**Finding the strain along [0001] under uniaxial stress that gives BaTiO3 (R3m) a chosen minimum direct gap**

For BaTiO3 (R3m), we need the strain along [0001] under uniaxial stress at which its minimum direct gap comes to 3.223 eV within 0.020 eV. We find it with PBEsol runs in ABINIT 10.8.3. Geometries were relaxed with PBE before the runs reported here. The available settings are -2, -1, 0, +1 and +2 %, and runs are limited to these.

First, at +1 %: 3.135 eV. This lies below the target. A second run at -1 % sets the direction and gives 2.951 eV.

Drawing a straight line through the last two points puts the target near +2.0 %. We run the closest available setting, +2 %, and get 3.222 eV. Since this falls within the tolerance, no further run is needed.

The following table gives each run in turn, from first to last.

| strain (%) | minimum direct gap (eV) |
|---|---|
| 1 | 3.135 |
| -1 | 2.951 |
| 2 | 3.222 |